The question here is which biaxial strain in the (11-20) plane sets the volume per atom of NbB2 (P6/mmm) to 9.23 Å³, within 0.02 Å³, and we answer it with r2SCAN calculations in the unnamed code. The available settings are -1, 0, +1 and +2 %, and no others.

A first calculation at +2 % gives 9.51 Å³. So far the result is too high, and stretching a crystal usually gives it more volume. The search therefore continues with +1 % and obtains 9.37 Å³.

A straight line through the last two runs reaches the target at about 0.0 %. The nearest available setting is 0 %, and it gives 9.23 Å³. With this value inside the tolerance, no further run is needed.